Which strain along [11-20] under uniaxial stress brings the volume per atom of Al10WMo (P312) to 15.40 Å³, within 0.01 Å³? The answer is sought with PBE in GPAW 26.7.0. Calculations are available only at the following settings: -1.5, -1, -0.5 and 0 %.

A first calculation at 0 % yields 15.49 Å³.

So far the result is too high. It is known that stretching a crystal usually gives it more volume. The search therefore continues with -1 % and obtains 15.40 Å³. Here the result meets the tolerance, and the search ends.